At which uniaxial strain along z does the band gap of K2S (antifluorite) reach 2.27 eV, within 0.01 eV? This is answered by calculations with PBE in the unnamed code. The possible settings for a run are limited to -3, -2.5, -1.5, -1, -0.5, 0, +1, +1.5, +2.5 and +3 %, so the answer has to be found among these values.

The first run, at 0 %, gives 2.32 eV. Since the result is too high and the direction of change is not yet known, a second setting, +1.5 %, is tested. It gives 2.27 eV. With this the target of 2.27 eV is met within the tolerance, and the search is complete.